The question is at which pressure the lattice parameter c of Al2GaInSbAs3 (Pm) reaches 7.153 Å, within 0.007 Å. Calculations with LDA in CP2K answer it. Runs are available only at 0, 1, 2 and 3 GPa.

The first setting is 3 GPa. It gives 7.065 Å. So far the value is too low. It is known that pressure usually shortens the lattice parameters. The search therefore moves to 1 GPa, which gives 7.132 Å. By a linear estimate from the last two runs, the target lies at about 0.4 GPa. The next run is at 0 GPa, the closest setting. It gives 7.169 Å. The search ends without a match. 0 GPa and 1 GPa are adjacent settings, and their results bracket 7.153 Å. Neither is close enough. 0 GPa comes closest, at 7.169 Å. Between the two, a straight line crosses 7.153 Å at about 0.4 GPa.